Among 10 crystals of space group Cmme, I searched for the one whose net spin moment per atom is 1.729 μB, with a tolerance of 0.070 μB. I calculated the net spin moment per atom for each candidate in turn using PBEsol in VASP.

Earlier calculations give the volume per atom for every candidate. I list them below.

| candidate | volume per atom (Å³) |
|---|---|
| NaMnFeAs2 | 17.0 |
| MnFe2 | 10.7 |
| HfCoPtSi2 | 14.2 |
| NdClO | 17.6 |
| KMnFeAs2 | 19.1 |
| FeMo | 13.3 |
| NiCu3 | 11.1 |
| Fe2Ni | 10.8 |
| HfCoIrSi2 | 14.1 |
| FeCo | 10.9 |

For crystals of space group Cmme, earlier results suggest that the net spin moment per atom is mostly smaller when the volume per atom is larger. I used this rule to pick candidates. I started with FeMo, which gave 1.049 μB. This was too low, so I chose a crystal with a smaller volume per atom next: MnFe2, whose volume per atom is 10.7 Å³. It gave 1.678 μB. So this is the crystal I was searching for, and I stopped at this point.